Finding a target band gap among crystals of space group Pmma

The task: find, among 8 crystals of space group Pmma, a crystal whose band gap equals 4.3 eV to within 0.1 eV. HSE06 calculations in VASP handle one candidate at a time. For each candidate, the table gives the mean nearest-neighbour distance known from earlier calculations.

| candidate | mean nearest-neighbour distance (Å) |
|---|---|
| AgHgSI | 2.59 |
| AgHgSCl | 2.50 |
| KNaNb2O6 | 2.13 |
| ZrTiO4 | 1.98 |
| AlHgNO | 1.86 |
| Ba2SO | 2.87 |
| SnSiO4 | 1.70 |
| SiSn | 2.52 |

Earlier results on crystals of space group Pmma guide the search. In that group, crystals whose mean nearest-neighbour distance is larger mostly have a smaller band gap.

1. AgHgSCl comes first. Its band gap is 2.6 eV.
2. Too low, so we turn to a smaller mean nearest-neighbour distance and pick AlHgNO (1.86 Å). The result is 3.2 eV.
3. The value lies below the target, so the next candidate has a smaller mean nearest-neighbour distance: SnSiO4 at 1.70 Å, giving 4.3 eV.

The result satisfies the target 4.3 eV, so the search ends here. It takes three runs.